Search for a target net spin moment per atom among crystals of space group P2_1 that contain germanium

I was looking for one among 8 crystals of space group P2_1 that contain germanium with a net spin moment per atom of 0.447 μB, to within 0.020 μB. Each candidate was calculated in turn in VASP using PBE. For each candidate, the volume per atom from earlier calculations is shown in the table.

| candidate | volume per atom (Å³) |
|---|---|
| CrCoGe2 | 13.08 |
| CoGe3P3 | 16.97 |
| FePtGe2 | 15.00 |
| MnMoGe2 | 14.89 |
| Mn2SiGe | 12.25 |
| FeCoSiGe | 11.80 |
| FeMoGe2 | 14.54 |
| MnCoSi11Ge | 15.14 |

I relied on a trend seen in earlier results for crystals of space group P2_1 that contain germanium: a larger volume per atom mostly came with a smaller net spin moment per atom.

The first candidate was CoGe3P3, and its net spin moment per atom came out as 0.000 μB.

Too low, so I moved to a smaller volume per atom and tried FeMoGe2, whose volume per atom is 14.54 Å³. The result was 0.460 μB.

That matched the target of 0.447 μB within the tolerance, which made this crystal the answer.